The task is to find the strain along [001] under uniaxial stress at which Mg3Zn2O5 (C2/m) has a transverse strain of 0.767 %. A deviation of 0.070 % is allowed. Each run is a calculation with SevenNet-l3i5, done in SevenNet 0.13.0. The allowed settings are -3, -1.5, +1.5 and +3 %. We cannot run a calculation at any other setting.

The first run is at +1.5 %. It gives −0.352 %.

The value so far is too low. We know that a crystal that is stretched in one direction usually shrinks across it. So the next setting is −3 %, on the side this points to. It gives 0.765 %.

This value is close enough to the target of 0.767 %. The search stops here.